This section looks for the biaxial strain in the (010) plane at which Cs2HgCl4 (P2_1) has a density of 4.12 g/cm³. A deviation of 0.01 g/cm³ is allowed. The calculations use PBEsol in VASP. The calculations can only be done at -1.6, -0.8, 0, +0.8 and +1.6 %.

At 0 %, the first run gives 4.04 g/cm³. So far the result is too low. Since stretching a crystal usually lowers its density, the next setting should be −0.8 %. The run with −0.8 % gives 4.08 g/cm³.

The last two runs define a straight line. This line reaches the target at roughly −1.60 %. The run at the nearest setting, −1.6 %, gives 4.11 g/cm³. At −1.6 %, the value is 4.11 g/cm³. This counts as a match for 4.12 g/cm³. In total, three runs were made.